**Finding the biaxial strain in the (001) plane that gives NaLiSe (half-Heusler) a target mean nearest-neighbour distance**

We want to find the biaxial strain in the (001) plane at which NaLiSe (half-Heusler) has a mean nearest-neighbour distance of 2.8062 Å, give or take 0.0020 Å. The runs use PBE in VASP. You can choose from -2.25, -1.5, -0.75 and 0 %. Other settings cannot be run.

The first run, at 0 %, gives 2.8115 Å.
Running -0.75 % next gives 2.8017 Å. This setting was chosen because the value was too high and stretching a crystal usually moves its atoms apart.
The search ends without a match. The target 2.8062 Å lies between the results for -0.75 % and 0 %, which are neighbouring settings, but neither result is within the tolerance. The closest is -0.75 %, with 2.8017 Å. A straight line between the two results reaches the target at about -0.41 %.